Which of 10 crystals of space group I4_1/amd has a maximum zone-centre phonon frequency without LO shift of 784 cm⁻¹, within 20 cm⁻¹? To answer this, the candidates are calculated one at a time with PET-OMAD-S in UPET 0.3.1.

The table below lists the mean nearest-neighbour distance of each candidate. These values come from earlier calculations.

| candidate | mean nearest-neighbour distance (Å) |
|---|---|
| CaCrS4 | 2.19 |
| TiAl | 2.71 |
| ZrCO4 | 1.52 |
| GeO2 | 1.87 |
| ZrTiO4 | 1.85 |
| BiPO4 | 1.70 |
| P2Se | 2.47 |
| TiNbC2 | 2.17 |
| CaCrSe4 | 2.32 |
| CaCrO4 | 1.76 |

Earlier results for crystals of space group I4_1/amd show that those with a larger mean nearest-neighbour distance mostly have a lower maximum zone-centre phonon frequency without LO shift. This guides the choice.

First, TiNbC2 is calculated. The result is 618 cm⁻¹. Since this is too low, GeO2 is chosen next. Its mean nearest-neighbour distance, 1.87 Å, is smaller. It gives 790 cm⁻¹. The value is close enough to 784 cm⁻¹. This crystal is therefore the answer.